Which of 11 crystals that contain carbon has a degree of spin polarisation near the Fermi level of 55 %, to within 2 %? To answer this, the degree of spin polarisation near the Fermi level is calculated for one candidate at a time, with LDA in VASP 6.6.1. The geometries were not relaxed with the method used here but beforehand with PBEsol. The mean atomic mass of each candidate is known already. The values are these:

```
candidate	mean atomic mass (u)
FeCO3 (R-3c)	23.17
Fe3Co3Pb2C2 (Pmmm)	78.28
Fe3Co3Pb2C2 (P-4m2)	78.28
ZrCrCN (P4/mmm)	42.31
CrWCN (I-4m2)	65.46
Mn3In2Re3C2 (P4mm)	97.71
Mn3In2Ru3C2 (P4mm)	72.17
Cr3Fe3Ni2C2 (P-4m2)	46.49
LuFeBC (P4mm)	63.41
Mn6In2CN (P4/mmm)	58.53
ScFeBC (P4mm)	30.91
```

Among crystals that contain carbon, a higher mean atomic mass has mostly gone together with a lower degree of spin polarisation near the Fermi level in earlier results, and this is used to choose among the candidates. Starting with Mn3In2Ru3C2, we obtain a degree of spin polarisation near the Fermi level of 11 %. As the result lies below the target, the next choice is ZrCrCN, with a lower mean atomic mass of 42.31 u. It gives 55 %. That matches the target, 55 %, and the search ends here.